We search 14 crystals of space group P-4m2 for a net spin moment per atom of 1.16 μB. The tolerance is 0.05 μB. Candidates are calculated one after the other with PBE in SIESTA. We used structures relaxed with PBEsol.

The density of states near the Fermi level of the candidates, from earlier calculations, is listed below.

```
candidate    DOS within 0.2 eV of the Fermi level (states/eV per atom)
MnCoNi3Pd3                                                        1.02
FeCo4Ni3                                                          0.81
Mn2CuAgSb2                                                        0.48
KVCuN2                                                            0.34
Co4Ni3W                                                           0.89
Co3Ni3Ru2                                                         1.54
RbCrCuN2                                                          0.30
Mn2Co3Ni3                                                         1.34
RbVCuN2                                                           0.35
Fe2Ni3Pt3                                                         0.78
CrAl2FeGe2                                                        0.41
Fe2Co3Ni3                                                         0.74
Mn3In2Re3C2                                                       0.74
TiTaO4                                                            0.71
```

In earlier results for crystals of space group P-4m2, a larger net spin moment per atom mostly comes with a higher density of states near the Fermi level. Candidates are chosen with this in mind.

The first candidate is Mn3In2Re3C2. Its net spin moment per atom comes out at 0.67 μB. Since this is too low, a crystal with a higher density of states near the Fermi level is taken next: MnCoNi3Pd3, with a density of states near the Fermi level of 1.02 states/eV per atom, which gives 1.07 μB. Below the target, the search moves to a higher density of states near the Fermi level and takes Mn2Co3Ni3 (1.34 states/eV per atom). This gives 1.13 μB. The tolerance is met. The search is complete after three runs.